Finding a target effective hole mass among crystals of three elements

Among 10 crystals of three elements, we looked for one with an effective hole mass of 0.227 mₑ, within 0.030 mₑ. The effective hole mass was calculated with PBEsol in the unnamed code, candidate by candidate.

Earlier calculations gave the minimum direct gap of each candidate. The table lists them.

```
candidate  structure  minimum direct gap (eV)
AlInAs2        I-42d                    0.739
Zn2SeS            Cm                    1.561
ZrIn2F6         C2/m                    3.090
Al4GaN5          I-4                    3.543
Ga3In2P5         R3m                    0.781
Si4GeSn          P-1                    0.798
Li4AgF5       I4/mmm                    2.559
Ga2BP3          Imm2                    1.027
ZnBe3Se4       P-43m                    2.559
Na3V6N11        P4bm                    1.186
```

We relied on a trend seen in crystals of three elements. Where the minimum direct gap was larger, the effective hole mass was mostly larger too. The next candidate was picked on that basis. A first calculation on Si4GeSn gave an effective hole mass of 0.161 mₑ. The value fell short, so we moved to a larger minimum direct gap. Ga2BP3, at 1.027 eV, gave 0.240 mₑ. This was the one. It met the target of 0.227 mₑ, and the search ended after two runs.